Our target is a lattice parameter b of 6.244 Å for Sr2Zr2P3Cl3 (Amm2), within 0.002 Å. We vary the pressure and calculate each setting with PBE in SIESTA. The answer has to come from a fixed set of settings, because runs are possible only at 0, 0.5, 1 and 2 GPa.

We begin at 0 GPa, which gives 6.260 Å. So far the result is too high. We know that pressure usually shortens the lattice parameters. This points us to 0.5 GPa, and the run there gives 6.251 Å. We fit a straight line to the last two runs and read off about 0.89 GPa. The run at 1 GPa, nearest to that, gives 6.243 Å. We are now within the tolerance, so no further run is needed. The search takes three runs in total.